**Selecting from films that contain indium by ionisation energy**

Target: an ionisation energy of 5.16 eV, within 0.06 eV, among 12 films that contain indium. Candidates are run one by one with PBE in PySCF. All crystal structures had first been relaxed with PBEsol.

For each candidate, the band gap from earlier calculations is as follows.

```
candidate         crystal structure                     film  band gap (eV)
AlIn2Sb2P(010)                 Imm2                    8.8 Å           0.39
InTe(101)                    I4/mcm                    8.1 Å           0.19
AlInAs2(11-20)                  R3m                    8.3 Å           1.21
InP(110)                zinc blende                   10.4 Å           1.08
InBP2(11-20)                    R3m                    7.3 Å           0.61
ScIn2N3(110)                      –  11 Å, Sc at the surface           0.64
In3SbP2(100)                   Imm2                    8.6 Å           1.16
AlIn4AsP4(11-20)                R3m                    4.1 Å           1.86
In2O3(0001)                    R-3c                    4.8 Å           1.27
In5As4P(11-20)                  R3m                    4.3 Å           1.60
AlInP2(11-20)                   R3m                    8.0 Å           1.48
InAs(110)               zinc blende                    8.6 Å           0.90
```

Earlier results show a pattern for films that contain indium. Those with a larger band gap mostly also have a higher ionisation energy, which guides the next pick.

For InTe(101), the first candidate, the result is 4.21 eV. The result falls short, so the search moves to a larger band gap: InAs(110) (0.90 eV) yields 4.78 eV. Joining the last two results by a straight line points to a band gap of about 1.37 eV. Among the rest, In2O3(0001), at 1.27 eV, is closest. Its result is 5.65 eV. On a straight line through the last two points, the target lies near a band gap of 1.06 eV. InP(110) (1.08 eV) is nearest and yields 5.19 eV. That matches the target of 5.16 eV, so this is the crystal sought. The search ends after four runs.